## CuBS2 (I-42d): volume per atom as a function of biaxial strain in the (001) plane

This entry seeks the biaxial strain in the (001) plane at which CuBS2 (I-42d) has a volume per atom of 13.43 Å³. A deviation of 0.03 Å³ is accepted. The runs use PET-OMAD-S in UPET 0.3.1. The permitted settings are -2.4, -1.2, 0, +1.2 and +2.4 %. Runs at other settings are not possible.

The search starts at 0 %. The value there is 13.75 Å³. The result up to now is too high. The relevant fact is that stretching a crystal usually gives it more volume. This points toward −2.4 %. At −2.4 % the value is 13.42 Å³. This is close enough to the target. No further runs are needed.